Minimum direct gap of Zr3HfO8 (Pmmm) as a function of pressure

We look for the pressure at which Zr3HfO8 (Pmmm) has a minimum direct gap of 3.444 eV, within 0.005 eV. The runs use optB86b-vdW in VASP 6.6.1. The geometries come from an earlier relaxation with PBE. Only the following settings are available for calculation: 0, 3, 6 and 9 GPa.

A first calculation at 0 GPa returns 3.380 eV. The first run, made at the end of the available range, gave too low a value. This leaves the settings on one side only. Of these, 6 GPa is next, and it yields 3.447 eV. This meets the target: at 6 GPa, the value is 3.447 eV. The search took two runs.